The task is to find the strain along [001] under uniaxial stress that brings the volume per atom of AlInP2 (P-4m2) to 22.90 Å³. A deviation of up to 0.01 Å³ is accepted. We use r2SCAN in VASP. Only the settings -1, 0, +1 and +2 % are available for runs.

The first run, at +2 %, gives 23.06 Å³. The value so far is too high. It is known that stretching a crystal usually gives it more volume. The next run therefore used +1 % and gave 22.98 Å³.

The last two runs define a straight line. It meets the target near 0.0 %. The nearest setting we can use is 0 %, which gives 22.91 Å³. This meets the target of 22.90 Å³ within the tolerance. The search ends after three runs.